Exercise: choosing among crystals that contain tantalum by density

Task: search 10 crystals that contain tantalum for a density of 6.4 g/cm³ within 0.3 g/cm³, running LDA in SIESTA for one candidate at a time.

For each candidate, the mean atomic mass is given:

| candidate | structure | mean atomic mass (u) |
|---|---|---|
| K2TaSbO6 | P4/mmm | 47.69 |
| Ta2NbMoS8 | P-6m2 | 67.27 |
| TaBrN | P3m1 | 91.62 |
| TaNb2W2 | I4/mmm | 146.89 |
| TaGe | zinc blende | 126.79 |
| K2TaBiO6 | P4/mmm | 56.41 |
| Ta4NbWC2N4 | Imm2 | 90.05 |
| Ta6WSi7 | C2/m | 104.72 |
| Ta2W2TeSe7 | Cm | 117.50 |
| TaCuIr2 | P4/mmm | 157.23 |

Guide: in earlier results for crystals that contain tantalum, the density is mostly higher where the mean atomic mass is higher.

1. We start with TaCuIr2: 18.9 g/cm³.
2. This is too high, so a crystal with a lower mean atomic mass comes next: K2TaSbO6, with a mean atomic mass of 47.69 u. It gives 6.4 g/cm³.

The search ends here: this crystal is the one sought, after two runs.